We search 11 crystals that contain lanthanum for a density of 8.558 g/cm³, within 0.200 g/cm³, with one PBEsol calculation in VASP 6.6.1 per candidate. Each candidate's mean atomic mass, already known, is listed in the table.

| candidate | mean atomic mass (u) |
|---|---|
| LaMg2Si2 (P4/mmm) | 48.74 |
| LaYAl4 (F-43m) | 55.96 |
| LaTlSe2 (P4/nmm) | 125.31 |
| LaC2 (I4/mmm) | 54.31 |
| LaYF6 (P4/mmm) | 42.73 |
| LaTlO2 (I4_1/amd) | 93.82 |
| LaTlTe2 (P2_1/m) | 149.62 |
| La2O3 (P321) | 65.16 |
| LaNi2As2 (I4/mmm) | 81.23 |
| LaMg (CsCl type) | 81.61 |
| LaPd3P (I-43m) | 97.83 |

The choice uses the trend found earlier for crystals that contain lanthanum: a higher mean atomic mass mostly comes with a higher density. The first candidate, LaPd3P, gives 8.995 g/cm³. Being too high, the result calls for a lower mean atomic mass. LaTlO2, with 93.82 u, gives 8.481 g/cm³. This crystal matches the target of 8.558 g/cm³ within tolerance and is the one sought, found after two runs.